### Searching crystals of three elements for a target maximum zone-centre phonon frequency without LO shift

Using PBEsol in VASP, the maximum zone-centre phonon frequency without LO shift is calculated candidate by candidate until one of the 12 crystals of three elements comes within 10.0 cm⁻¹ of 321.1 cm⁻¹. Below, each candidate is shown with its mean atomic mass, which is available in advance.

| candidate | structure | mean atomic mass (u) |
|---|---|---|
| CaZnO2 | P3m1 | 34.36 |
| LiSbTe2 | R-3m | 95.97 |
| MgZnS2 | R3m | 38.45 |
| PtGeO2 | R-3m | 74.93 |
| Ca2SbI | R-3m | 82.20 |
| B2SbN | P-4m2 | 39.35 |
| Fe2CoRh | P4/mmm | 68.38 |
| Na3AgS2 | Ibam | 40.16 |
| Mg3ZnSe4 | Cmmm | 56.77 |
| TiAlCu | P3m1 | 46.13 |
| AlCuPt2 | I-4m2 | 120.17 |
| Ge2SnPb | Pmm2 | 117.79 |

Among crystals of three elements, a higher mean atomic mass has mostly gone with a lower maximum zone-centre phonon frequency without LO shift in earlier results, and the search uses this as a guide.

Starting with Fe2CoRh, the calculation gives 265.6 cm⁻¹.

That is too low, so a crystal with a lower mean atomic mass comes next: Mg3ZnSe4, with 56.77 u. It gives 318.0 cm⁻¹.

This is the crystal that was looked for, so the search ends here.